This section searches 15 crystals of three elements for a cohesive energy of 3.19 eV/atom within 0.09 eV/atom, calculating one candidate at a time with r2SCAN in VASP. Earlier calculations provide the volume per atom for all candidates. These values are collected below.

```
candidate,structure,volume per atom (Å³)
Si3CN4,Pm,10.595
SiC3N4,Pm,7.461
InAlN2,P-4m2,12.785
ZnCN2,R-3m,10.625
Ca2MgO3,P-3m1,12.306
CdCN2,R-3m,13.316
GaAgSe2,P-4m2,24.811
SrMg2O3,Immm,12.193
Al3InAs4,Amm2,24.156
Al3InP4,Amm2,21.682
SiCN2,Pmn2_1,8.935
GaAgO2,P3m1,11.611
Ca2SiO4,I4/mmm,10.633
Sr2SiO4,I4/mmm,12.049
SrPbO2,P4/mmm,17.464
```

For crystals of three elements, previous calculations indicate that the cohesive energy is mostly lower where the volume per atom is larger. The candidates are selected on this basis. The first calculation, for Ca2MgO3, yields a cohesive energy of 5.45 eV/atom. This is too high, so a crystal with a larger volume per atom is taken next: GaAgSe2, with a volume per atom of 24.811 Å³. It gives 3.19 eV/atom. This is the crystal that was looked for, and the search stops here.